At which biaxial strain in the (001) plane does the density of Ti2Al3IrRu4 (P4mm) come to 9.62 g/cm³, within 0.01 g/cm³? I answered this with calculations using PBEsol in VASP. Only -2.4, -1.6, -0.8 and 0 % can be used as settings.

Starting at −0.8 %, I obtain 9.53 g/cm³.

I found the value to be too low. As stretching a crystal usually lowers its density, the next setting to try was −1.6 %, and it gave 9.62 g/cm³. The value is within the tolerance, so the search was complete after two runs.